Runs with PBEsol in GPAW 26.7.0 are used to locate the strain along a shortest lattice vector under uniaxial stress at which the ionisation energy of InSe (single layer) equals 5.383 eV, within 0.004 eV. The calculations can be done at 0, +1, +2 and +4 % and at no other settings.

Starting at 0 %, the result is 5.433 eV. The starting setting was the end of the available range, and its value was too high. The search can move in one direction only. Next: +1 %, giving 5.408 eV. A straight line through the last two runs reaches the target at about +2.0 %. Nearest available setting +2 %: 5.385 eV. The target was 5.383 eV, and this result is within tolerance. Done.